Which of 12 crystals that contain tin has a shear modulus of 47.3 GPa, within 2.0 GPa? The shear modulus is calculated for one candidate at a time with PET-OMAD-S in UPET 0.3.1.

Candidates and their mean nearest-neighbour distance, from prior calculations:

```
candidate,structure,mean nearest-neighbour distance (Å)
CsSnI2Br,P4/mmm,3.21
ZnSnSb2,I-42d,2.67
LuAlSn,Imma,2.89
PdPtSnSb,P3m1,2.73
NiCuSn,I4/mmm,2.53
Hf2Ni2GeSn,P-4m2,2.55
Ca3SnS,Pm-3m,2.84
Ge3SnSb4,P-3m1,2.89
Si3Sn3N8,R3,1.81
MgSnPb4Se6,P2/m,2.93
SnPb3Te3Se,P4/mmm,3.10
Ge2SnPbBi4Te10,P1,2.95
```

For crystals that contain tin, previous results link a larger mean nearest-neighbour distance to a lower shear modulus in most cases, which informs the next choice. The first candidate is MgSnPb4Se6, with a calculated shear modulus of 24.5 GPa. This is too low, so the next candidate has a smaller mean nearest-neighbour distance: NiCuSn, with 2.53 Å. It gives 47.1 GPa. It matches the target of 47.3 GPa. Search complete after two runs.